### Which of the films that contain aluminium has the wanted electron affinity

From 13 films that contain aluminium, find one with an electron affinity of 1.72 eV, to within 0.09 eV. Candidates are calculated singly with vdW-DF-C09 in SIESTA 5.4.2. All structures come from an earlier relaxation with PBEsol, a different method.

From earlier calculations, the candidates have the band gaps shown in the table.

| candidate | crystal structure | film | band gap (eV) |
|---|---|---|---|
| Li3Al2GaO6(010) | C2/m | 12.8 Å | 3.481 |
| AlGa3AsP3(11-20) | R3m | 9.7 Å | 0.852 |
| AlInCu2O4(010) | C2/m | 7.6 Å | 0.335 |
| AlGa5N6(10-10) | P31m | 4.8 Å | 1.435 |
| Al3Ga2AsP4(11-20) | R3m | 7.8 Å | 1.188 |
| ScAlN2(11-20) | P3m1 | 8.3 Å | 2.224 |
| ScAlO3(11-20) | R3c | 7.6 Å | 3.709 |
| AlGa2SbAs2(100) | Pmn2_1 | 8.2 Å | 0.912 |
| Li4TaAlO6(010) | Amm2 | 5.2 Å | 3.121 |
| Al2O3(0001) | R-3c | 13.0 Å | 5.008 |
| Al2Ga2P3Cl3(100) | C2 | 20.5 Å | 1.243 |
| AlB3PN3(010) | Cm | 7.0 Å | 0.837 |
| Sc4AlN5(100) | I4/m | 13.9 Å | 0.421 |

Among films that contain aluminium, a larger band gap has mostly gone with a smaller electron affinity in earlier results, so the search uses this as a guide. The first candidate is Al2Ga2P3Cl3(100), with an electron affinity of 4.26 eV. Too high. Next is Al2O3(0001), chosen for its larger band gap of 5.008 eV, and it gives 1.76 eV. The search therefore ends here, after two runs, with the crystal that reaches 1.72 eV.